**Matching a required longitudinal speed of sound among crystals of four elements**

A longitudinal speed of sound of 5.80 km/s, within 0.20 km/s, is the target for a search among 14 crystals of four elements. The calculations use PET-OMat-S in UPET, one candidate after another. Each candidate's mean nearest-neighbour distance, as found in earlier calculations, appears in the table below.

| candidate | structure | mean nearest-neighbour distance (Å) |
|---|---|---|
| ZrHf6TiN8 | Fm-3m | 2.24 |
| Cs2HfPCl | P-6m2 | 3.08 |
| In3AgAs2Te2 | P-4m2 | 2.73 |
| Ta5NbPtIr | Pmm2 | 2.65 |
| CaMgGeSe3 | P-6 | 2.72 |
| Li2CdSiGe2 | R3m | 2.56 |
| LaGdPt2Bi2 | P-4m2 | 2.97 |
| Li2VGaO4 | C2/m | 2.06 |
| ZrHf2C2N | P2/m | 2.30 |
| Li2CdGeTe4 | I-42m | 2.69 |
| Ta2Nb3CN4 | Amm2 | 2.24 |
| Mg2GeSnO6 | R3 | 1.98 |
| ZrCo6SiGe5 | P6mm | 2.44 |
| TiAlCoCu | P4mm | 2.52 |

Earlier results for crystals of four elements show that those with a larger mean nearest-neighbour distance mostly have a lower longitudinal speed of sound. This guides the choice among the candidates. For the first candidate, ZrCo6SiGe5, the longitudinal speed of sound comes out as 6.10 km/s. To lower the result, a crystal with a larger mean nearest-neighbour distance is taken: TiAlCoCu (2.52 Å). Its result is 5.86 km/s. Its result meets the target of 5.80 km/s within the tolerance, and the search among the crystals ends.